# Biaxial strain in the (001) plane needed for a chosen volume per atom in TiNbGe2 (Cmmm)

At what biaxial strain in the (001) plane does the volume per atom of TiNbGe2 (Cmmm) reach 16.39 Å³, within 0.01 Å³? Calculations with PBE in VASP were used to find out. Calculations are available only at the following settings: -1.5, -1, -0.5 and 0 %.

The search begins at -1 %, which gives 16.48 Å³.

The value so far is too high. Since stretching a crystal usually gives it more volume, the next setting to try is -1.5 %, which gives 16.39 Å³.

That meets the target within the tolerance, which ends the search after two runs.